We ask at which biaxial strain in the (010) plane the volume per atom of Ge2TeSe (Pmn2_1) reaches 25.7 Å³, within 0.1 Å³. We answer this with r2SCAN+rVV10 calculations in VASP 6.6.1. Calculations are available only at -1.2, 0, +1.2 and +2.4 %.

We begin with 0 %, which gives 26.2 Å³.

The current result is too high. It is known that stretching a crystal usually gives it more volume. This points to -1.2 %, which yields 25.7 Å³. This is within the tolerance, so no further run is needed.